Which of the crystals that contain rhodium had the wanted Debye temperature

To find which of 15 crystals that contain rhodium reached a Debye temperature of 434.1 K, within 10.0 K, candidates were calculated singly with PBEsol in Quantum ESPRESSO 7.5. Earlier calculations had already given the volume per atom of each candidate, as listed below.

| candidate | volume per atom (Å³) |
|---|---|
| Na2LiRh3O6 (C2/m) | 10.4 |
| Al4RhIr3 (Im-3m) | 13.3 |
| RhIr3 (Cu3Au type) | 13.9 |
| ZrRh3 (Cu3Au type) | 14.9 |
| Sc3Rh2Ru (P-3m1) | 16.0 |
| Al2RhIr (P4/mmm) | 13.3 |
| Ta2AlRhO8 (Imm2) | 10.6 |
| YRh3C (Pm-3m) | 14.0 |
| Mg4AuRh3 (Im-3m) | 15.1 |
| TiRhAs (half-Heusler) | 16.5 |
| HfRh3 (Cu3Au type) | 14.7 |
| CuRh2Sn (Heusler) | 14.4 |
| YRh (CsCl type) | 19.4 |
| Fe3RhN (Pm-3m) | 10.8 |
| NbRhPb (half-Heusler) | 20.0 |

Among crystals that contain rhodium, a larger volume per atom had mostly gone together with a lower Debye temperature in earlier results. The search made use of this.

The first candidate was Mg4AuRh3, with a Debye temperature of 354.7 K. The value was too low, pointing to a smaller volume per atom. The next candidate, Al4RhIr3 with 13.3 Å³, gave 428.9 K. The calculation for Al4RhIr3 gave 428.9 K, within the tolerance, so the search ended there after two runs.